## Which biaxial strain in the (110) plane gives SnO2 (rutile) the wanted in-plane stress

This entry looks for the biaxial strain in the (110) plane at which SnO2 (rutile) has an in-plane stress of 8.6 GPa, within 0.9 GPa. The runs use SevenNet-0 in SevenNet. Only -2, -1, +1 and +2 % can be used as settings.

The search starts at -1 %. The result there is -4.6 GPa.

The last result was too low. The choice of the next setting follows from the fact that more stretching needs more tensile stress. That setting is +2 %. It yields 8.0 GPa. The search ends here, after two runs. The result is within the tolerance.